A survey of crystals that contain tungsten for a chosen formation energy

Calculations with PBE+D3(BJ) in GPAW 26.7.0 are used to identify which of 13 crystals that contain tungsten reaches a formation energy of -0.69 eV/atom, within 0.04 eV/atom, by taking the candidates one at a time. Earlier calculations give the volume per atom of each candidate, and these values are listed in the table below.

| candidate | volume per atom (Å³) |
|---|---|
| WMoSe4 (Pmma) | 19.75 |
| HfTaW2S8 (P-6m2) | 18.66 |
| WMoS4 (Pmma) | 17.34 |
| W4TeS7 (Cm) | 18.41 |
| WMo2SnSe8 (P-6m2) | 20.89 |
| W2Sn2Se5S3 (Pm) | 21.75 |
| WSeS (R3m) | 18.48 |
| WAsBr (Pm) | 20.29 |
| Ti2NbWS8 (P-6m2) | 18.12 |
| TaNbW2S8 (Pmm2) | 18.06 |
| TaWSe4 (C2/m) | 20.49 |
| CrWGe2Te6 (R3) | 26.23 |
| Nb2W2SeS7 (Pm) | 18.27 |

For crystals that contain tungsten, earlier results suggest that the volume per atom and the formation energy tend to rise together: a larger volume per atom mostly comes with a higher formation energy. This guides the choice of candidates.

The first candidate is TaNbW2S8, and its formation energy comes out as -1.06 eV/atom. Being below the target, the result points toward a larger volume per atom, so we calculate TaWSe4 (20.49 Å³) and find -0.68 eV/atom. This is within the tolerance around the target of -0.69 eV/atom, so the crystal sought has been found.